The aim is to identify, from 11 crystals of space group P3m1, a crystal whose band gap equals 2.20 eV with a tolerance of 0.10 eV. Candidates are calculated one after another with PBE in Quantum ESPRESSO 7.5. The geometries used here were obtained from earlier relaxations with LDA. The table below lists the previously known mean atomic mass of each candidate.

| candidate | mean atomic mass (u) |
|---|---|
| TaNbN2 | 75.47 |
| Ni2AuPtSi2 | 94.27 |
| Hf3SnO8 | 65.18 |
| HfTiTaN3 | 74.89 |
| YAlO3 | 32.78 |
| Ga7InN8 | 44.68 |
| ScGa2N3 | 37.74 |
| YScAlN3 | 33.81 |
| Ga5InSb3As3 | 87.79 |
| ScAlInN3 | 38.13 |
| Ga2InN3 | 49.38 |

The choice of candidates is guided by the observation, from earlier results for crystals of space group P3m1, that a higher mean atomic mass tends to coincide with a smaller band gap.

1. Ga5InSb3As3 is calculated first and gives 0.00 eV.
2. The result is below the target, so Ga2InN3, with a lower mean atomic mass of 49.38 u, is calculated next and gives 0.63 eV.
3. With the value too low, a lower mean atomic mass is sought, and YAlO3 (32.78 u) is selected. It returns 3.16 eV.
4. A linear estimate from the last two results suggests that the target corresponds to a mean atomic mass near 39.08 u. The nearest remaining candidate is ScAlInN3, with 38.13 u, which yields 1.72 eV.
5. A linear estimate based on the two latest results gives a mean atomic mass of about 36.35 u. The closest remaining crystal, ScGa2N3 (37.74 u), yields 2.24 eV.

The target is reproduced within the tolerance, and this crystal is accordingly selected.